### Target pressure of Ir (bcc): determination of the volume per atom

The volume per atom is sought at which Ir (bcc) has a pressure of 11 GPa within 2 GPa. Each run is a BLYP calculation in the unnamed code. Settings other than 14.606, 15.241, 16.511 and 17.781 Å³ are not available.

The search begins at 16.511 Å³, giving -9 GPa. The current value is too low. It is known that a smaller volume means a higher pressure, so the search moves to 15.241 Å³ and obtains 12 GPa. This meets the target within the tolerance, and no further runs are needed. Exactly 11 GPa lies at about 15.301 Å³, by interpolation between runs.